### Finding a wanted minimum direct gap among crystals that contain bismuth

The question is which of 12 crystals that contain bismuth has a minimum direct gap of 0.68 eV, within 0.10 eV. I calculated the minimum direct gap for one candidate at a time, with PBEsol in GPAW 26.7.0. The crystal structures had been relaxed beforehand with PBE, a different method from the one used here. The mean atomic mass is already known for each candidate. Here it is:

| candidate | structure | mean atomic mass (u) |
|---|---|---|
| ScBiO3 | P6_3/mmc | 60.4 |
| NaZrTiBiO6 | Cm | 46.7 |
| CuBiSeO | P4/nmm | 91.9 |
| KZr2BiO6 | Amm2 | 52.7 |
| Ba2TaBiO6 | Fm-3m | 76.1 |
| K3BiSbCl9 | P3m1 | 54.8 |
| KHf2BiO6 | Amm2 | 70.1 |
| KZrTiBiO6 | Cm | 48.3 |
| Ca2TaBiO6 | I4/m | 56.6 |
| LiZrTiBiO6 | Cm | 45.1 |
| KBiO2 | C2/c | 70.0 |
| CaBi2O4 | spinel | 74.6 |

The choice was guided by earlier results for crystals that contain bismuth. In those, a higher mean atomic mass mostly came with a smaller minimum direct gap.

1. The search began with NaZrTiBiO6. That gives 3.15 eV.
2. The result is above the target. I moved to a crystal with a higher mean atomic mass, CuBiSeO with 91.9 u. It comes out at 0.23 eV.
3. The value is too low. Next came Ba2TaBiO6, with a lower mean atomic mass of 76.1 u. That gives 2.54 eV.

I stopped the search after three runs without a match. We were aiming for 0.68 eV. The results and the search rule put the wanted mean atomic mass between 76.1 u and 91.9 u. No candidate left untried has a mean atomic mass in that window. The closest was CuBiSeO, with 0.23 eV.